Screening crystals that contain aluminium for a given effective electron mass

Which of the 11 crystals that contain aluminium has an effective electron mass within 0.01 mₑ of 0.51 mₑ? I calculated the candidates in turn with LDA, using CP2K 2026.2. The crystal structures had been relaxed with r2SCAN before these calculations.

The table below gives the minimum direct gap of the candidates, taken from earlier calculations.

```json
[
  {"candidate": "AlGa2BN4", "structure": "Pm", "minimum direct gap (eV)": 2.55},
  {"candidate": "Y3Al3Ga2N8", "structure": "Pm", "minimum direct gap (eV)": 1.88},
  {"candidate": "Al6Sb5P", "structure": "Pmm2", "minimum direct gap (eV)": 0.67},
  {"candidate": "Zn2AlIn3O8", "structure": "R-3m", "minimum direct gap (eV)": 1.56},
  {"candidate": "Al2BN3", "structure": "P6_3mc", "minimum direct gap (eV)": 4.78},
  {"candidate": "YScAl2N4", "structure": "P4/mmm", "minimum direct gap (eV)": 0.32},
  {"candidate": "Al5GaN6", "structure": "P31m", "minimum direct gap (eV)": 3.88},
  {"candidate": "Sc3Al3Ga2P8", "structure": "Cmm2", "minimum direct gap (eV)": 0.72},
  {"candidate": "AlGa4P5", "structure": "R3m", "minimum direct gap (eV)": 1.59},
  {"candidate": "ScAlN2", "structure": "Cm", "minimum direct gap (eV)": 0.53},
  {"candidate": "MgAl2SnO6", "structure": "R32", "minimum direct gap (eV)": 1.68}
]
```

As a guide, earlier results for crystals that contain aluminium suggest that a larger minimum direct gap usually goes with a larger effective electron mass, and candidates are chosen on that basis.

The calculation for Y3Al3Ga2N8, the first candidate, gives 0.25 mₑ. Too low, so Al5GaN6 was next, as its minimum direct gap of 3.88 eV is larger. The result was 0.30 mₑ. The value is too low. Moving to a larger minimum direct gap, the next candidate was Al2BN3, with 4.78 eV, and it gave 0.50 mₑ. This crystal is accordingly the one that was being looked for, and no further candidates need to be examined.